The question is at which biaxial strain in the (001) plane the volume per atom of Ti2WMoCN (Imm2) reaches 12.87 Å³, within 0.01 Å³. I answered it with PBE calculations in VASP 6.6.1. Runs are restricted to the following settings: 0, +0.5, +1 and +1.5 %.

I started at 0 %, which gives 12.69 Å³. So far the value is too low. The next setting follows from the fact that stretching a crystal usually gives it more volume, which points to +0.5 %. Its result is 12.76 Å³. Drawing a straight line through the last two results gives roughly +1.29 %. The next run is at +1.5 %, the nearest available setting, and gives 12.87 Å³. This is close enough to 12.87 Å³, and the search ends after three runs.

All runs mentioned so far are collected below in the order they were run.

```
strain (%)	volume per atom (Å³)
0	12.69
0.5	12.76
1.5	12.87
```